Finding the thickness of a film with (10-10) faces that gives InP (wurtzite) the wanted electron affinity

Goal: find the thickness of a film with (10-10) faces at which InP (wurtzite) has an electron affinity of 4.232 eV, give or take 0.030 eV. Method: PBEsol in Quantum ESPRESSO 7.5. For this check, the available settings are 3.6, 7.2, 10.8 and 14.4 Å, so the answer has to come from one of those.

Starting point 7.2 Å, result 4.013 eV.

The value is below the target, but one run says nothing about the slope. A second run at 14.4 Å gives 4.220 eV.

Good enough. The search ends here, after two runs in total.